Here we look for a biaxial strain in the (0001) plane that brings the in-plane stress of CoIr (R-3m) to -7.684 GPa. The tolerance is 0.700 GPa. The runs use PBEsol in VASP 6.6.1. The calculations can be done at -1, -0.5, +0.5 and +1 %. No other settings are available.

At +1 %, the first run gives 6.673 GPa. The last value was too high. Since more stretching needs more tensile stress, the right move is toward -0.5 %. The result there is -3.697 GPa.

Using a straight line through the last two runs, we expect the target near -1.08 %. The closest setting is -1 %, and it gives -7.621 GPa. That falls within the tolerance. We are done after three runs.